### Screening of crystals of space group P2_1/c for a specified band gap

To find which of 11 crystals of space group P2_1/c reaches a band gap of 2.063 eV to within 0.100 eV, candidates were calculated in turn using r2SCAN as implemented in VASP. The candidates are listed below together with their known mean atomic masses.

```
candidate,mean atomic mass (u)
I2O5,48
BiSbO4,66
K2GeBr6,70
ZrSiO4,31
TiVO4,27
Ag2Se,98
HfZn2SiO6,43
CoSb2,101
RuAs4,80
Li2CuF4,22
CoPdGe2,78
```

Earlier results for crystals of space group P2_1/c show that those with a higher mean atomic mass mostly have a smaller band gap, and this trend guided the choice.

Starting with RuAs4, the calculation gives a band gap of 0.271 eV. The value being too low, the search turns to I2O5, which has a lower mean atomic mass (48 u). Its calculated value is 3.201 eV. Drawing a straight line through the last two points suggests a mean atomic mass of roughly 60 u, and BiSbO4, at 66 u, is the closest candidate left. Its value is 2.007 eV. This crystal is therefore the one that was sought, and the search ended there.